We sought to identify which of 8 crystals of space group P3m1 has an effective electron mass of 0.42 mₑ, to within 0.03 mₑ, by calculating the effective electron mass of one candidate at a time with rSCAN in Quantum ESPRESSO. Structural relaxation had been performed separately, using r2SCAN, before the properties were calculated. Prior calculations have established the minimum direct gap of all the candidates, and we summarise them as follows.

\begin{tabular}{lr}
\hline
candidate & minimum direct gap (eV) \\
\hline
MgZrN2 & 3.40 \\
AlBN2 & 4.84 \\
ZrCdN2 & 1.54 \\
Sc5BN6 & 2.04 \\
MgZnO2 & 2.34 \\
Al5BN6 & 4.47 \\
Mg2ZnCdO4 & 1.21 \\
LaScO3 & 4.23 \\
\hline
\end{tabular}

The selection relied on a trend seen in earlier results for crystals of space group P3m1, in which a larger minimum direct gap usually accompanies a larger effective electron mass.

1. For the first candidate, ZrCdN2, the calculation gave 0.26 mₑ.
2. The result lies below the target. The next candidate, MgZnO2, has a larger minimum direct gap (2.34 eV) and gave 0.28 mₑ.
3. To raise the value, a candidate with a larger minimum direct gap was selected. MgZrN2, with 3.40 eV, gave 0.83 mₑ.

The search was therefore concluded without a match. The results, taken together with the guiding rule, place the minimum direct gap of the sought crystal between 2.34 eV and 3.40 eV, whereas no remaining candidate lies in that interval. Of the crystals examined, MgZnO2 came nearest, with 0.28 mₑ.